This search looks for a maximum zone-centre phonon frequency without LO shift of 687.14 cm⁻¹, within 9.00 cm⁻¹, among 8 crystals that contain barium. Each candidate is calculated in turn, using SevenNet-l3i5 in SevenNet 0.13.0.

Below is the volume per atom for each candidate. These values come from earlier calculations.

| candidate | volume per atom (Å³) |
|---|---|
| BaCaNb2O6 (Amm2) | 13.9 |
| BaTiAl2O6 (R32) | 11.1 |
| BaLiLuTeO6 (F-43m) | 12.6 |
| Ba2RuPbO6 (P4/mmm) | 15.1 |
| BaAl4 (I4/mmm) | 23.8 |
| BaSn2PbO6 (P4/mmm) | 14.4 |
| BaSrRu2O6 (P4/mmm) | 13.0 |
| BaCaSn2O6 (P4/mmm) | 14.1 |

For crystals that contain barium, earlier results link the two properties. Those with a larger volume per atom mostly have a lower maximum zone-centre phonon frequency without LO shift. The next candidate is chosen on this basis.

We start with BaTiAl2O6. It gives 779.76 cm⁻¹.

This is too high. So a crystal with a larger volume per atom is next: BaSrRu2O6, with 13.0 Å³. It gives 531.88 cm⁻¹.

By a straight line through the last two points, the target lies at a volume per atom near 11.8 Å³. We pick BaLiLuTeO6, with 12.6 Å³. It gives 720.35 cm⁻¹.

After three runs, the search stopped without a hit. The expected range for the volume per atom is 12.6 Å³ to 13.0 Å³. This follows from the results and the rule used to pick candidates. No untried candidate is inside this range. The best result was 720.35 cm⁻¹, for BaLiLuTeO6.